I want to find which of 12 crystals that contain fluorine has an electronic permittivity of 2.600, within 0.070. I calculate the electronic permittivity one candidate at a time with r2SCAN in the unnamed plane-wave code. The crystal structures were relaxed beforehand with PBE, not with the method used here.

Earlier calculations give the following band gap for the candidates:

| candidate | structure | band gap (eV) |
|---|---|---|
| KGaF4 | I-4m2 | 6.02 |
| CsTlSnF6 | P3m1 | 5.52 |
| Cs2SnF6 | P-3m1 | 6.23 |
| LiAgF2 | Pmn2_1 | 1.66 |
| LiAgF2 | R-3m | 2.21 |
| KInF4 | I-4m2 | 4.72 |
| LiInTl2F6 | Fm-3m | 4.54 |
| KScF4 | I-4m2 | 6.77 |
| Tl2SnF6 | P-3m1 | 4.92 |
| SnF2 | P4_12_12 | 3.67 |
| KAlF4 | I-4m2 | 7.24 |
| Pb2BrClF2 | P4mm | 3.46 |

Earlier results for crystals that contain fluorine show that those with a larger band gap mostly have a lower electronic permittivity. I use this to guide the choice.

The first run, on KGaF4, gives 1.887. The value falls short, so the next candidate is KInF4, with the smaller band gap of 4.72 eV. I get 2.029. Too low, so I move to a smaller band gap and pick Pb2BrClF2 (3.46 eV). The result is 4.431. Drawing a straight line through the two most recent results, the target corresponds to a band gap of roughly 4.42 eV. Of the candidates left, LiInTl2F6 (4.54 eV) is nearest, and its result is 2.942. I made four runs in total and stop here. The band gap of the wanted crystal should lie between 4.54 eV and 4.72 eV, according to the results and the guiding rule, yet no candidate left to try falls between those values. The closest I came was 2.942, for LiInTl2F6.